The aim is to find the biaxial strain in the (100) plane at which the density of AlCu6Ge (Pmm2) comes to 8.10 g/cm³, within 0.02 g/cm³. Calculations with PBEsol in the unnamed code are used for this. Calculations are possible at -2, -1, 0, +1 and +2 % and at no other settings.

At 0 %, the first calculation yields 8.26 g/cm³. It is known that stretching a crystal usually lowers its density. With the current value too high, this points to +1 % as the next setting, which gives 8.16 g/cm³.

A linear estimate through the two latest runs gives about +1.6 %. The run at the nearest setting, +2 %, yields 8.06 g/cm³. Since +1 % and +2 % are neighbours among the available settings and bracket the target of 8.10 g/cm³ without either meeting the tolerance, no suitable setting exists. The better of the pair is +2 %, which gives 8.06 g/cm³. A linear fit between the two results puts the crossing at about +1.6 %.